Which of 10 crystals of space group I4_1/amd that contain oxygen has a Grüneisen parameter of 0.66, within a tolerance of 0.01? To answer this, the Grüneisen parameter is computed for each candidate in turn with PBEsol in Quantum ESPRESSO. The table below lists the Debye temperature of every candidate, taken from earlier calculations.

| candidate | elastic Debye temperature (K) |
|---|---|
| TiO2 | 575.79 |
| YPO4 | 561.13 |
| GeO2 | 612.01 |
| YTaO4 | 355.88 |
| YAsO4 | 482.85 |
| ScAsO4 | 594.28 |
| ZrTiO4 | 499.59 |
| ZrCO4 | 747.51 |
| YVO4 | 486.07 |
| ZrSiO4 | 700.98 |

Among crystals of space group I4_1/amd that contain oxygen, previous calculations indicate that a higher Debye temperature generally accompanies a larger Grüneisen parameter. The search is directed accordingly. The initial candidate, ZrSiO4, gives a value of 0.70. The value lies above the target. The next candidate is therefore ScAsO4, with a lower Debye temperature of 594.28 K, and its calculation yields 0.81. The calculation for ScAsO4 departs from the target rather than approaching it. This indicates that other factors besides the Debye temperature play a part. The search goes on. As the result is too high, YAsO4 is chosen next, its Debye temperature of 482.85 K being lower. It produces 0.66. This crystal thus satisfies the condition of the search, which ends here.